# Searching crystals that contain silver for a wanted minimum optical phonon frequency

Among 11 crystals that contain silver, I'm looking for one whose minimum optical phonon frequency comes to 14.39 cm⁻¹, within 2.00 cm⁻¹. Method: PBEsol in VASP 6.6.1, one candidate per run. For each candidate, the volume per atom from earlier calculations is as follows.

| candidate | structure | volume per atom (Å³) |
|---|---|---|
| AgSbS2 | Pmmm | 23.728 |
| Zr2NiAg | P4/mmm | 17.374 |
| CsAg2Br3 | Cmcm | 32.986 |
| Sc2Ag2TeSe3 | Fmm2 | 27.974 |
| LuAgS2 | R-3m | 19.731 |
| KAgF4 | I4/mcm | 16.585 |
| MgAg6Cl8 | Fm-3m | 21.279 |
| TiAg3 | P6_3/mmc | 16.637 |
| AgBiTeO | P4/nmm | 20.542 |
| SrAg2Te2 | P-3m1 | 28.038 |
| AgCSN | P6_3mc | 21.618 |

Earlier results for crystals that contain silver show that those with a larger volume per atom mostly have a lower minimum optical phonon frequency. That guides which candidate to try.

LuAgS2 goes first and comes out at 41.87 cm⁻¹. That's too high, so next is a crystal with a larger volume per atom: AgSbS2, at 23.728 Å³. It gives 38.33 cm⁻¹. Too high. Going to a larger volume per atom, I picked SrAg2Te2 (28.038 Å³), which gives 31.85 cm⁻¹. The result is above the target, so the next candidate should have a larger volume per atom. CsAg2Br3 has 32.986 Å³ and comes out at 13.33 cm⁻¹. So this crystal is the one, and no further candidates need checking.